# Finding the strain along [001] under uniaxial stress that gives TaW3Se6S2 (Pm) a chosen density

Using PBE+D3(BJ) in VASP, we determine the strain along [001] under uniaxial stress at which TaW3Se6S2 (Pm) attains a density of 9.038 g/cm³, to within 0.010 g/cm³. We compute this quantity only at -1.5, -0.75, 0, +0.75 and +1.5 %.

We start at −0.75 % and obtain 9.071 g/cm³. The value so far is too high. Since stretching a crystal usually lowers its density, the next run uses 0 %, which gives 9.010 g/cm³. The search ends without a match. Setting 0 % gives the closest result, 9.010 g/cm³, while the target of 9.038 g/cm³ falls between the values for −0.75 % and 0 %. Interpolating linearly, we estimate that the target corresponds to about −0.34 %.